This section determines the strain along [100] under uniaxial stress that brings the volume per atom of Si2GeO6 (C222) to 14.505 Å³, to within 0.004 Å³, using r2SCAN as implemented in the unnamed code. Calculations are available only at the settings -1, -0.5, 0, +0.5 and +1 %.

Starting at 0 %, the calculation produces 14.483 Å³. The value so far is too low. Since stretching a crystal usually gives it more volume, the next run used +1 %, which gave 14.525 Å³.

A linear estimate from the last two results places the target near +0.52 %. The closest setting that can be used is +0.5 %, and it yields 14.504 Å³. This is close enough to the target of 14.505 Å³, and the search stops.